We want the mean nearest-neighbour distance of TaNb2AsP2 (Cm) to be 2.561 Å, within 0.001 Å, and vary the strain along [100] under uniaxial stress to get there. The calculations use PET-OMat-S in UPET. Only the following settings can be run: -1, 0, +1 and +2 %.

We start at 0 % and obtain 2.558 Å. Current value: too low. Because stretching a crystal usually moves its atoms apart, the search moves toward +1 %. Result: 2.561 Å. Since this lies within the tolerance, the setting is accepted and the search ends.